# Tuning the density of IrRu3 (P-3m1) through the biaxial strain in the (11-20) plane

At which biaxial strain in the (11-20) plane does the density of IrRu3 (P-3m1) reach 14.763 g/cm³, within 0.040 g/cm³? We answer this with r2SCAN calculations in VASP. Runs can be carried out at -2, -1, 0, +1 and +2 % but not in between or beyond these settings.

The first run, at 0 %, gives 14.968 g/cm³. So far the value is too high. Since stretching a crystal usually lowers its density, the next run moves to the side that this points to, with +1 %, and gives 14.759 g/cm³. This is close enough to the target of 14.763 g/cm³, within the tolerance, and the search ends after two runs.